The search concerns 9 crystals of space group C2, of which one with a band gap of 5.67 eV (within 0.20 eV) is wanted. Each band gap is calculated separately with HSE03 in VASP 6.6.1. The geometries were taken from an earlier relaxation with PBEsol.

For every candidate, the mean atomic mass is already available, as listed below.

```
candidate   mean atomic mass (u)
Al6SbAs2P3                    44
ZrTiO4                        34
Si4GeSnO12                    28
YScSi2O7                      27
ZrSnO4                        46
GeSnO4                        43
TeSe2                         95
TiGe2O6                       32
Hf3GeO8                       61
```

The choice is guided by earlier results for crystals of space group C2, in which those with a higher mean atomic mass mostly have a smaller band gap. The search starts with ZrSnO4, giving 4.01 eV. The result falls short of the target, and a candidate with a lower mean atomic mass is therefore chosen, namely YScSi2O7 (27 u). It yields 6.44 eV. The result exceeds the target, and a candidate with a higher mean atomic mass is therefore chosen, namely ZrTiO4 (34 u). It yields 4.91 eV. A straight line through the last two results places the target at a mean atomic mass of about 31 u. Of the remaining candidates, TiGe2O6 comes nearest (32 u) and gives 5.70 eV. The target is met by this crystal, so no further candidates are examined.